The Young's modulus of 14 crystals of space group P-43m that contain tellurium is calculated one candidate at a time, with PET-OMAD-S in UPET, until one comes within 2.00 GPa of 27.26 GPa. Values of mean nearest-neighbour distance from earlier calculations are available for all candidates and are given below.

```
candidate   mean nearest-neighbour distance (Å)
Zn4Te3Se                                  2.535
Cd4TeS3                                   2.573
Na2Mg3Te4                                 2.874
Na2Cd3Te4                                 2.894
Zn4TeO3                                   2.098
Li2Zn3Te4                                 2.662
MgCd3Te4                                  2.797
NaLiZn3Te4                                2.683
MgZn3Te4                                  2.658
NbCu3Te4                                  2.592
Zn4Te3O                                   2.271
Zn4TeSe3                                  2.475
Zn3CdTe4                                  2.661
Mg3CdTe4                                  2.789
```

Previous results for crystals of space group P-43m that contain tellurium show mean nearest-neighbour distance and Young's modulus varying in opposite directions in most cases, those with a larger mean nearest-neighbour distance having a lower Young's modulus. This was used to direct the search. The first calculation, for Zn3CdTe4, yields a Young's modulus of 56.52 GPa. The value exceeds the target. The next candidate therefore has a larger mean nearest-neighbour distance: Na2Cd3Te4, at 2.894 Å, which gives 20.72 GPa. By a straight line through the last two points, the target corresponds to a mean nearest-neighbour distance of about 2.851 Å. Na2Mg3Te4, with 2.874 Å, is the closest of the remaining crystals and gives 16.67 GPa. For Na2Mg3Te4, the value departs from the target against the expected trend. This shows that other factors besides the mean nearest-neighbour distance play a part. The search continues. Since the result is too low, Mg3CdTe4 is chosen next for its smaller mean nearest-neighbour distance of 2.789 Å. Its calculated value is 27.89 GPa. This crystal is therefore the one sought.